**Which biaxial strain in the (001) plane gives HfSnTe2S2 (Imma) the wanted in-plane stress**

This entry records a search over biaxial strain in the (001) plane for HfSnTe2S2 (Imma). The target is an in-plane stress of 1.1 GPa, within 0.1 GPa, and each run is a PBEsol calculation in VASP. The available runs cover -2.4, -1.2, +1.2 and +2.4 % and nothing in between.

I start at +1.2 % and get 0.6 GPa.

At this point the value was too low, and it is known that more stretching needs more tensile stress. Following that, I tried +2.4 %, which gave 1.1 GPa. This lies close enough to the target of 1.1 GPa, and I stopped after two runs.